## Density among crystals that contain aluminium

To find which of 13 crystals that contain aluminium came to a density of 11.6 g/cm³, within 0.2 g/cm³, candidates were calculated singly in UPET with PET-OMat-S.

Each candidate's mean atomic mass had been known before the search and is given here.

```
candidate    structure  mean atomic mass (u)
LuYAl2O6         I-42m                 41.38
AlGa2Sb2P        I-4m2                 73.49
Al4As3P            R3m                 45.46
YAl2N3           P-3m1                 30.82
Nb3AlN4          P-6m2                 45.22
Al3In3As4N2       P3m1                 62.76
AlGaAg2S4          I-4                 55.09
AlCo2Ru        Heusler                 61.48
Al2NiO4         spinel                 25.24
Al3BN4          P6_3mc                 18.47
AlCoAgSb        Pmn2_1                 78.89
Ta2AlC             R3m                100.22
Al3InSb4         Pm-3m                 85.35
```

For crystals that contain aluminium, earlier results indicated that the density was mostly higher where the mean atomic mass was higher. This rule guided the search.

Al3InSb4 was calculated first. Its density was 5.6 g/cm³. The result was too low, so a crystal with a higher mean atomic mass was taken next: Ta2AlC, whose mean atomic mass is 100.22 u. It gave 11.5 g/cm³. This was the crystal sought, and the search ended after two runs.